Which of 10 crystals that contain cadmium has a band gap of 1.777 eV, within 0.050 eV? Candidates are calculated one at a time with LDA in Quantum ESPRESSO. Before the calculations, the structures were relaxed using PBEsol. The table lists the mean atomic mass of the candidates, which is already available.

| candidate | mean atomic mass (u) |
|---|---|
| MgCdTe2 (P3m1) | 98.0 |
| ZnCdTe2 (P3m1) | 108.2 |
| MgCdSe2 (R3m) | 73.7 |
| MgCdSe2 (P3m1) | 73.7 |
| CdZnS2 (R3m) | 60.5 |
| RbKCd2F6 (P4/mmm) | 46.3 |
| ZnCdTeSe (P3m1) | 96.1 |
| MgCdS2 (P3m1) | 50.2 |
| GaCd3N (Pm-3m) | 84.2 |
| K2CdSiS4 (I-42m) | 43.4 |

For crystals that contain cadmium, earlier results indicate that the band gap is mostly smaller when the mean atomic mass is higher. This rule guided the next choice.

1. The first candidate is ZnCdTeSe, with a band gap of 0.512 eV.
2. The value is below the target, and MgCdS2, with a lower mean atomic mass of 50.2 u, is tried next. It gives 1.745 eV.

The result matches the target of 1.777 eV, so this is the crystal sought. The search took two runs.